We ask what biaxial strain in the (010) plane brings the volume per atom of HfCo2PdSi4 (Pm) to 13.84 Å³, allowing a deviation of 0.01 Å³. The answer is sought through calculations with SevenNet-0 in SevenNet. At our disposal are runs at the settings -2.25, -1.5, -0.75 and 0 % and at no others, and it is within this set that the answer has to be found.

The search opens with a run at 0 %, which gives 13.87 Å³. It is known that stretching a crystal usually gives it more volume. With the current value too high, this fixes the side on which the search must continue, and the run with -1.5 % returned 13.81 Å³.

The last two runs, joined by a straight line, suggest that the target is reached at about -0.75 %. We therefore take -0.75 %, the nearest setting, and obtain 13.84 Å³. This meets the target 13.84 Å³ within the tolerance, which concludes the search after three runs.